The maximum zone-centre phonon frequency without LO shift across crystals of space group Pm-3m: finding a match to a target

We have 11 crystals of space group Pm-3m and want one with a maximum zone-centre phonon frequency without LO shift of 241 cm⁻¹, give or take 20 cm⁻¹. The maximum zone-centre phonon frequency without LO shift is obtained from SevenNet-0 calculations in SevenNet, for one candidate after another. For reference, the table below lists the volume per atom of every candidate, taken from earlier calculations.

```
candidate	volume per atom (Å³)
Fe13Si3	11.23
Ca3PN	20.87
Li3OF	9.90
MnSn3Te4	31.13
Ca3BiN	23.81
Ge4Te3Se	26.17
HfTa3C4	11.50
Mg3ZnO4	9.79
Mg3CdO4	11.00
Li3ClO	11.89
Zr3InN4	12.40
```

Among crystals of space group Pm-3m, a larger volume per atom has mostly gone together with a lower maximum zone-centre phonon frequency without LO shift in earlier results, and we use this to choose. The first candidate is HfTa3C4, with a maximum zone-centre phonon frequency without LO shift of 591 cm⁻¹. That is too high, so next we take a crystal with a larger volume per atom: Ge4Te3Se, whose volume per atom is 26.17 Å³. It gives 83 cm⁻¹. A linear estimate based on the last two results suggests a volume per atom of about 21.61 Å³. We therefore calculate Ca3PN, whose volume per atom of 20.87 Å³ is the nearest remaining, and find 364 cm⁻¹. The linear estimate from the last two results places the target near a volume per atom of 23.19 Å³. The closest remaining candidate is Ca3BiN, at 23.81 Å³, which yields 273 cm⁻¹. It is worth recording where this search finishes. The bounds on the volume per atom are 23.81 Å³ and 26.17 Å³, fixed by the results so far and by the guiding rule, and no untried crystal falls between them. The best we managed was 273 cm⁻¹, for Ca3BiN, after four runs in total.